We are given 13 crystals that contain titanium and wish to find one whose bulk modulus lies within 6.00 GPa of 174.61 GPa. The bulk modulus is computed for a single candidate at a time, with PET-OMat-S in UPET 0.3.1.

We begin with the formation energy of each candidate, known from previous calculations and set out below.

```
candidate	structure	formation energy (eV/atom)
TiNbCu	P4/nmm	-0.0781
Ti2NiIrGe2	Pmn2_1	-0.6824
TiCuPbH6	F-43m	0.2263
TiWMoC2	R3m	-0.2820
TiTaWC3	I4mm	-0.4885
Ti2Al2Ni2CuRu	P4mm	-0.5008
Ti4NbN5	R-3m	-1.6134
TiWSi2Ge2	Amm2	-0.2178
Ti4Ni2WMoSi8	Cm	-0.4342
TiAlCoW	Pmmm	-0.1556
Ti5CN4	C2/m	-1.6196
TiWSe2	P-3m1	-0.2779
TiNbCN	I-4m2	-1.0619
```

Previous results for crystals that contain titanium suggest that a higher formation energy generally accompanies a lower bulk modulus. The choice of candidate is guided by this. Take Ti5CN4 first. Its calculated bulk modulus is 266.55 GPa. Too high, so a higher formation energy is wanted. We take TiNbCN (-1.0619 eV/atom), which yields 273.02 GPa. With TiNbCN the value has moved the wrong way, which shows that the formation energy is not the only factor. We carry on with the search. Since the value is too high, we choose TiWMoC2, with a higher formation energy of -0.2820 eV/atom, and obtain 232.06 GPa. The result is above the target. The next candidate should have a higher formation energy, and TiNbCu, at -0.0781 eV/atom, gives 135.33 GPa. A linear estimate from the last two results points to a formation energy of roughly -0.1609 eV/atom. Among those not yet tried, TiAlCoW lies nearest with -0.1556 eV/atom, and we obtain 171.17 GPa. This is the crystal that meets the target of 174.61 GPa, and we stop after five runs.